The maximum zone-centre phonon frequency without LO shift of crystals of two elements: looking for a match

Here, 11 crystals of two elements are candidates for a maximum zone-centre phonon frequency without LO shift of 110.22 cm⁻¹, with a tolerance of 10.00 cm⁻¹. Their maximum zone-centre phonon frequencies without LO shift are calculated singly with PBEsol, run in VASP, until one fits. Previous calculations have established the volume per atom of all the candidates, which are summarised in the table below.

```
candidate           volume per atom (Å³)
WAs2 (C2/m)                         16.7
TaAl (P-3m1)                        16.9
SrIn (CsCl type)                    32.1
CsCl (P6_3/mmc)                     50.5
CaS (rock salt)                     22.4
Ru3Si2 (P-3m1)                      13.7
TiRh7 (Fm-3m)                       13.6
BaO (NiAs type)                     19.9
ZrPt3 (Cu3Au type)                  16.0
PtSb (NiAs type)                    20.6
YIr (CsCl type)                     19.4
```

Among crystals of two elements, previous calculations indicate that a larger volume per atom usually goes with a lower maximum zone-centre phonon frequency without LO shift. This trend informs which candidate to examine next. Beginning with YIr, the maximum zone-centre phonon frequency without LO shift is found to be 150.06 cm⁻¹. The last result lies above the target, which points to a crystal with a larger volume per atom. CaS, at 22.4 Å³, produces 230.49 cm⁻¹. The outcome for CaS runs against the rule of thumb and takes the value away from the target. Other factors besides the volume per atom must play a part, and the search continues. Since the value is too high, the next candidate should have a larger volume per atom. SrIn, with 32.1 Å³, gives 112.67 cm⁻¹. With this value close to 110.22 cm⁻¹, the search has found its crystal after three runs.